At which strain along [100] under uniaxial stress does the volume per atom of Ta2O5 (Cmmm) reach 14.151 Å³, within 0.020 Å³? Calculations with PBE in VASP are used to find out. The accessible settings are limited to -3, -1.5, 0, +1.5 and +3 %.

The search begins at +3 %, which gives 14.336 Å³. The current result is too high, and stretching a crystal usually gives it more volume. This points to 0 % as the next setting. The run there gives 14.146 Å³. At 0 %, with 14.146 Å³, the target of 14.151 Å³ is met after two runs.